Tuning the strain normal to the plane of Al13CdCo2 (Amm2) by biaxial strain in the (001) plane

For Al13CdCo2 (Amm2), the biaxial strain in the (001) plane is adjusted until the strain normal to the plane comes to 1.1 %, within 0.1 %. The strain normal to the plane is calculated with PBE in VASP 6.6.1. Runs are available only at -1, -0.5, +0.5 and +1 %.

The first run, at +1 %, gives -1.4 %. The last result was too low. The next setting was chosen on the side indicated by a known effect. That effect is that a crystal that is stretched in a plane usually gets thinner across it. With +0.5 %, the value is -0.7 %. The last two runs, joined by a straight line, point to about -0.79 %. The next run is at -1 %, the nearest setting. It gives 1.4 %. The results at -1 % and +0.5 % bracket the target. So -0.5 %, which lies between them, is next. It gives 0.7 %. The search ends without a match. The target of 1.1 % falls between the results for -1 % and -0.5 %. These are adjacent settings. Neither is within the tolerance. -1 % comes closest, at 1.4 %. Interpolating linearly gives about -0.79 %.